This section describes a search among 11 crystals of space group Fd-3m for an elastic constant C12 of 32.2 GPa, with a tolerance of 4.0 GPa. Calculations are performed with SevenNet-l3i5 in SevenNet, one candidate at a time. For each candidate, the formation energy obtained in earlier calculations is shown below.

| candidate | formation energy (eV/atom) |
|---|---|
| Sc2Hf2O7 | -3.34 |
| SnS2 | -0.37 |
| Cd2Ru2O7 | -0.97 |
| Lu2Zr2O7 | -3.40 |
| Sc2Ti2O7 | -3.18 |
| SnSe2 | -0.34 |
| La2Zr2O7 | -3.47 |
| Sc2Zr2O7 | -3.17 |
| SnO2 | -1.45 |
| SnTe2 | -0.08 |
| Sc2Sn2O7 | -2.39 |

In earlier results for crystals of space group Fd-3m, the elastic constant C12 is mostly lower when the formation energy is higher. The selection of candidates is based on this. As the first candidate, SnSe2 is calculated, and its elastic constant C12 comes out as 21.1 GPa. This result is below the target, so a crystal with a lower formation energy is taken next: Cd2Ru2O7, whose formation energy is -0.97 eV/atom. It gives 136.7 GPa. A linear estimate from the last two results places the target near a formation energy of -0.40 eV/atom. The closest remaining candidate is SnS2, at -0.37 eV/atom, which yields 27.5 GPa. The search was concluded without a match after three runs. Based on the results obtained and the rule used to guide the search, the sought crystal is expected to have a formation energy between -0.97 eV/atom and -0.37 eV/atom, but none of the untried candidates falls within this range. The closest result was obtained for SnS2, with 27.5 GPa.